Target for ZnTe (zinc blende): a minimum direct gap of 2.73 eV, within 0.03 eV. I vary the thickness of a film with (110) faces and calculate each setting with r2SCAN in VASP. The settings available to me are 4.4, 8.7, 13.1 and 17.5 Å, and no others.

Starting point: 13.1 Å, giving 2.16 eV.

Too low, and the direction is unknown after one run. Second run at 8.7 Å: 2.33 eV.

That moved the right way but not far enough, so I go further, to 4.4 Å. It gives 2.74 eV.

The result matches the target of 2.73 eV closely enough, so I end the search.

The table below gives every run in the order it was made.

| thickness (Å) | minimum direct gap (eV) |
|---|---|
| 13.1 | 2.16 |
| 8.7 | 2.33 |
| 4.4 | 2.74 |